Our task is to find, among 13 crystals that contain zinc, a crystal with a maximum zone-centre phonon frequency without LO shift of 291.28 cm⁻¹, within 20.00 cm⁻¹. Each candidate is calculated in turn with MACE-MPA-0, using MACE 0.3.16. The following table summarises the bulk modulus for all candidates, as obtained in earlier calculations.

| candidate | structure | bulk modulus (GPa) |
|---|---|---|
| ZnBeTe2 | P3m1 | 55 |
| MgZn3Cd3O7 | Cm | 104 |
| MgZn4SeS4 | R3m | 64 |
| Sr2ZnPd2 | C2/c | 43 |
| Zn5Cd2O7 | R3m | 111 |
| ZnCd2HgS4 | Pm | 52 |
| Zn2SO | P4/mmm | 96 |
| ZnHgS2 | P-6m2 | 53 |
| MgZnGeO4 | Imma | 145 |
| Zn2Cd3CuO6 | P3m1 | 103 |
| TiZn | CsCl type | 107 |
| Zn3Al2SnO8 | Cm | 164 |
| Mg6ZnCdSe8 | C2/m | 62 |

Earlier results for crystals that contain zinc show that those with a higher bulk modulus mostly have a higher maximum zone-centre phonon frequency without LO shift, and this guides our choice among the candidates.

1. The search opens with MgZnGeO4, whose calculated maximum zone-centre phonon frequency without LO shift is 626.81 cm⁻¹.
2. Since the result is too high, MgZn4SeS4 comes next. Its bulk modulus of 64 GPa is lower. The calculation gives 360.14 cm⁻¹.
3. The straight line through the two most recent results reaches the target at a bulk modulus of about 43 GPa. Choosing the nearest remaining crystal, Sr2ZnPd2 with 43 GPa, we find 157.50 cm⁻¹.
4. A linear estimate from the last two results places the target near a bulk modulus of 57 GPa. Among those left, ZnBeTe2 comes closest with 55 GPa, and the calculation gives 461.75 cm⁻¹.
5. A straight line through the last two results puts the target at a bulk modulus of about 48 GPa. Of the crystals left, ZnCd2HgS4 comes nearest, with 52 GPa, and it gives 284.55 cm⁻¹.

The result lies close enough to the target of 291.28 cm⁻¹, and this crystal is therefore the one sought.